Calculations with LDA (VWN) in FLEUR determine the strain along [100] under uniaxial stress that brings the band gap of Al4SbAs2P (Pmm2) to 0.73 eV within 0.01 eV. Structures were relaxed beforehand with PBEsol. The available settings are limited to 0, +0.8, +1.6 and +2.4 %.

First run at 0 % gives 0.62 eV.

+0.8 % is tried next, as the first run, made at the outermost setting, came out too low and left settings on one side only. Result: 0.67 eV.

A straight line through the last two results points to about +1.76 %. The nearest setting, +1.6 %, gives 0.71 eV.

Moving further the same way, to +2.4 %, gives 0.73 eV.

That matches 0.73 eV within tolerance, and the search stops here, after four runs.

Each run above, listed in sequence:

| strain (%) | band gap (eV) |
|---|---|
| 0 | 0.62 |
| 0.8 | 0.67 |
| 1.6 | 0.71 |
| 2.4 | 0.73 |